Films with (0001) faces: selection of a crystal with a given surface energy

The aim is to identify which of 11 films with (0001) faces has a surface energy of 1.57 J/m², within 0.08 J/m². The surface energy is calculated for one candidate at a time with PBE in VASP 6.6.1.

Earlier calculations provide the mean nearest-neighbour distance for every candidate, as shown below.

| candidate | crystal structure | film | mean nearest-neighbour distance (Å) |
|---|---|---|---|
| Co3Ir(0001) | P6_3/mmc | 8.2 Å | 2.4837 |
| CrW4(0001) | R-3m | 4.5 Å | 2.4796 |
| V2O3(0001) | R-3c | 7.2 Å | 1.8788 |
| Pd(0001) | hcp | 13.9 Å | 2.7682 |
| Pb(0001) | hcp | 8.9 Å | 3.5151 |
| HfPd3(0001) | P6_3/mmc | 20.9 Å | 2.7670 |
| Na3Sb(0001) | P6_3/mmc | 4.8 Å | 3.0670 |
| Sc(0001) | hcp | 5.2 Å | 3.0459 |
| LaCl3(0001) | P6_3/m | 8.7 Å | 2.8126 |
| Mg3Au(0001) | P-3c1 | 8.6 Å | 2.7905 |
| Lu2O3(0001) | P-3m1 | 17.3 Å | 2.2205 |

In earlier results for films with (0001) faces, the mean nearest-neighbour distance and the surface energy mostly move in opposite directions: a larger mean nearest-neighbour distance goes with a lower surface energy. This trend is used in selecting the next candidate.

1. A first calculation for Co3Ir(0001) gave a surface energy of 2.16 J/m².
2. To bring the value down, the search moved to a larger mean nearest-neighbour distance: HfPd3(0001), with 2.7670 Å, gave 1.52 J/m².

This is within the tolerance of the target, so this crystal is the one sought, and the search was ended after two runs.